**Selection of a crystal with a target elastic constant C13 from crystals that contain iron**

The aim is to identify which of 13 crystals that contain iron has an elastic constant C13 of 111 GPa within 3 GPa. Candidates are calculated one after another with EAM in LAMMPS. Earlier calculations provide the volume per atom for each candidate. These values are collected below.

```
candidate            volume per atom (Å³)
Fe3Co10Pd (P3m1)                    11.52
Fe3Co2Pt (P-3m1)                    11.47
FeCo2Pd4 (R-3m)                     13.47
Fe4Co3 (R-3m)                       11.42
Fe2Ni9Pt (P-3m1)                    11.07
Fe9CoPd2 (P4/mmm)                   12.06
Fe6AuPt (P4/mmm)                    12.43
Fe4Pd3 (R-3m)                       13.20
Fe2CoNi2 (R-3m)                     11.17
Fe2Co2NiPt (P4/mmm)                 11.53
Fe2Co3Ni3 (R-3m)                    11.28
Fe3Co2Pd (P-3m1)                    11.95
Fe6Pd5Pt (P4/mmm)                   13.26
```

Earlier results for crystals that contain iron show that those with a larger volume per atom mostly have a higher elastic constant C13. This is used to guide the choice of candidates.

The first candidate is Fe6Pd5Pt, for which an elastic constant C13 of 162 GPa is obtained.

The last result exceeds the target. A candidate with a smaller volume per atom is therefore calculated: Fe3Co2Pd (11.95 Å³), which yields 110 GPa.

The target is thereby met within the tolerance, and this crystal is taken as the one looked for.